The search concerns CsGaSeO (Pmm2): which pressure gives a lattice parameter b of 3.97 Å, within 0.01 Å? It is carried out with LDA in CP2K. No settings other than 0, 0.5, 1 and 1.5 GPa are available for runs.

The first run is made at 0 GPa. Result: 4.02 Å. So far the result is too high. It is known that pressure usually shortens the lattice parameters. The next setting was therefore 1 GPa, which gave 3.97 Å. This result lies within the tolerance, so no further runs are needed. Total: two runs.